## Which pressure gives the wanted mean nearest-neighbour distance for CaMgC2O6 (R-3)

Question: at which pressure does the mean nearest-neighbour distance of CaMgC2O6 (R-3) come to 1.4689 Å, within 0.0010 Å? I answer it with PBE calculations in Quantum ESPRESSO 7.5. Runs are possible at 0, 4, 8 and 12 GPa only.

At 12 GPa the result is 1.4620 Å.

I need to correct a value that is too low. Given that pressure usually brings the atoms closer together, the setting to try is 4 GPa. It yields 1.4782 Å.

From a straight line through the last two runs: about 8.6 GPa. Next run at 8 GPa, the closest I can use. Result: 1.4695 Å.

That meets the target of 1.4689 Å, and I end the search.